Here, 10 films with (100) faces that contain cobalt are candidates for a density of states near the Fermi level of 0.50 states/eV per atom, with a tolerance of 0.02 states/eV per atom. Their densities of states near the Fermi level are calculated singly with r2SCAN, run in the unnamed code, until one fits. Previous calculations have established the mean nearest-neighbour distance of all the candidates, which are summarised in the table below.

```
candidate           crystal structure                     film  mean nearest-neighbour distance (Å)
CoNi2Si6(100)                  I4/mmm                    7.6 Å                                 2.30
LaCo2Ge2(100)                  I4/mmm                    8.0 Å                                 2.43
FeCo(100)                           –   8 Å, Fe at the surface                                 2.39
Co3Pd2PtO6(100)                     –   13 Å, O at the surface                                 1.86
HfCoNiSi2(100)                  I-4m2                    3.7 Å                                 2.23
Al3CoRu2(100)                    Cmmm                    8.3 Å                                 2.52
Co3Pd2PtSO5(100)                    –   13 Å, S at the surface                                 1.93
Zr3FeCo2B3C3(100)                   –  10 Å, Fe at the surface                                 1.81
Ca5Co6Pd4Si10(100)                  –  10 Å, Pd at the surface                                 2.42
TiVCo2Si2(100)                 Pmn2_1                    5.4 Å                                 2.30
```

Previous results for films with (100) faces that contain cobalt reveal that the mean nearest-neighbour distance and the density of states near the Fermi level tend to rise together, those with a larger mean nearest-neighbour distance mostly having a higher density of states near the Fermi level. This helps to narrow the search.

1. The first candidate is Al3CoRu2(100), whose density of states near the Fermi level comes out as 0.71 states/eV per atom.
2. The last result lies above the target, which points to a crystal with a smaller mean nearest-neighbour distance. CoNi2Si6(100), at 2.30 Å, produces 0.25 states/eV per atom.
3. A linear estimate from the last two results gives a mean nearest-neighbour distance of about 2.42 Å. Ca5Co6Pd4Si10(100) is nearest among those left. Its mean nearest-neighbour distance is 2.42 Å, and it gives 0.57 states/eV per atom.
4. The target should lie near a mean nearest-neighbour distance of 2.39 Å, by a straight line through the last two results. FeCo(100) has 2.39 Å, the nearest value left. The calculation gives 0.51 states/eV per atom.

With this value close to 0.50 states/eV per atom, the search has found its crystal after four runs.